We want to find, among 15 crystals of space group P-6m2, one with a maximum zone-centre phonon frequency without LO shift of 198.3 cm⁻¹ (within 20.0 cm⁻¹). Each candidate is calculated in turn using PBEsol in the unnamed code. From earlier calculations, the volume per atom of each candidate is already known:

| candidate | volume per atom (Å³) |
|---|---|
| YSc2AlO6 | 12.15 |
| TiNb2N3 | 10.28 |
| GaAlN2 | 10.47 |
| SiCO4 | 13.37 |
| TaMo3N4 | 10.02 |
| TaWSi2 | 15.15 |
| Ti4AlInC2 | 14.15 |
| Ta3Nb2N5 | 10.64 |
| Ca2SeS | 29.15 |
| Al2CuAg | 14.75 |
| TaW2CN2 | 10.30 |
| Sr2Au2AsP | 23.27 |
| TiRuWC | 12.42 |
| Zr4AlSiN2 | 15.59 |
| TaRuGe | 15.06 |

To choose the next candidate, it helps that for crystals of space group P-6m2 a larger volume per atom has mostly gone with a lower maximum zone-centre phonon frequency without LO shift in earlier results. I started with TiNb2N3, whose maximum zone-centre phonon frequency without LO shift comes out as 633.0 cm⁻¹. Too high, so the next choice is Zr4AlSiN2, whose volume per atom is larger at 15.59 Å³. The result is 532.6 cm⁻¹. Since the result is too high, I moved to a crystal with a larger volume per atom, namely Sr2Au2AsP (23.27 Å³), which gives 200.0 cm⁻¹. So Sr2Au2AsP is the answer, with 200.0 cm⁻¹. In total this needed three runs.